Here the search runs over crystals, not settings: 16 crystals that contain gallium, each calculated in turn with r2SCAN in the unnamed code, until one has an elastic constant C11 of 284.04 GPa within 10.00 GPa. We start from the mean nearest-neighbour distance values of the candidates, which come from earlier calculations:

```
candidate	mean nearest-neighbour distance (Å)
AlGaO3 (R3c)	1.8787
Al5GaAs3N3 (P3m1)	2.0615
MnGaInTe4 (I-4)	2.6836
LaGa3 (Cu3Au type)	3.1462
GaCuO2 (P6_3/mmc)	1.8844
GaNiCu (P3m1)	2.4653
GaAgPtRu (F-43m)	2.6851
GaCuAg (P3m1)	2.6128
AlGaIn4N6 (P3m1)	2.0423
AlGaAg2O4 (R-3m)	1.9932
GaInO3 (P6_3/mmc)	1.9875
GaIn2SbAs2 (P3m1)	2.6136
Sc2GaCo (P4/mmm)	2.7858
Ga2Au (antifluorite)	2.6459
MgGa2Te4 (I-4)	2.6629
AlGaAg2S4 (I-4)	2.3385
```

For crystals that contain gallium, earlier results suggest that the elastic constant C11 is mostly lower when the mean nearest-neighbour distance is larger. We let this guide the search.

Candidate one is Sc2GaCo, and its elastic constant C11 is 141.97 GPa.

Too low. We pick a crystal with a smaller mean nearest-neighbour distance, GaNiCu (2.4653 Å), and get 196.85 GPa.

A straight line through the last two results puts the target at a mean nearest-neighbour distance of about 1.9561 Å. Of the crystals left, GaInO3 (1.9875 Å) comes nearest, and it gives 298.21 GPa.

A linear estimate from the last two results points to a mean nearest-neighbour distance near 2.0543 Å. The closest remaining candidate is Al5GaAs3N3, at 2.0615 Å, which gives 172.78 GPa.

This lies below the target. A crystal with a smaller mean nearest-neighbour distance comes next, namely AlGaAg2O4 (1.9932 Å), and the result is 285.05 GPa.

AlGaAg2O4 meets the target with 285.05 GPa, after five runs.